Among 10 films that contain gallium, we seek one with a band gap of 1.6 eV (within 0.1 eV). Candidates are calculated singly, with PBE in the unnamed plane-wave code, until one meets this.

For each candidate, the mean nearest-neighbour distance is already known from previous calculations. These values are collected below.

```
candidate          crystal structure                     film  mean nearest-neighbour distance (Å)
Ga3InSb4(11-20)                  R3m                    6.7 Å                                 2.71
ScAlGaN3(010)                   C2/c                    4.6 Å                                 2.06
Ca3Al2GaSb(100)                 Imm2                    4.3 Å                                 2.84
Al2GaAs2P(010)                    Cm                    4.0 Å                                 2.36
LaGa2Ni(100)                    Cmmm                    8.5 Å                                 2.59
Al2Ga3AsP4(11-20)                R3m                    7.9 Å                                 2.37
GaIn4Sb5(100)                  I-4m2                    4.6 Å                                 2.78
AlGa4InN6(010)                    Cm                    4.9 Å                                 1.89
AlGaO3(100)                     C2/m                    6.0 Å                                 1.82
AlGa2AsP2(010)                     –  12 Å, As at the surface                                 2.37
```

Among films that contain gallium, a larger mean nearest-neighbour distance has mostly gone together with a smaller band gap in earlier results, and this is used to choose among the candidates.

Starting with ScAlGaN3(010), we obtain a band gap of 0.9 eV.

As the result lies below the target, the next choice is AlGaO3(100), with a smaller mean nearest-neighbour distance of 1.82 Å. It gives 3.1 eV.

From the last two results, a straight line suggests a mean nearest-neighbour distance of about 1.98 Å. The remaining candidate closest to this is AlGa4InN6(010) (1.89 Å), giving 1.2 eV.

This brings the search to a close after three runs. The target was 1.6 eV, and the results indicate that the wanted crystal should have a mean nearest-neighbour distance between 1.82 Å and 1.89 Å. Since no untried candidate lies between these values, nothing further is computed. The best approach came from AlGa4InN6(010), at 1.2 eV.